This section determines the biaxial strain in the (001) plane that gives GeSn2N4 (P2_1/m) a band gap of 0.34 eV, within 0.01 eV, from PBE calculations in Quantum ESPRESSO 7.5. The available settings are limited to 0, +1, +2 and +3 %.

At 0 %, the first calculation yields 0.38 eV.

The result at the extreme setting exceeds the target, which leaves settings on a single side. Of these, +1 % is the next to run, and it returns 0.33 eV.

The search therefore ends after two runs, since the result falls within the tolerance.

Between the runs, exactly 0.34 eV corresponds to roughly +0.80 %.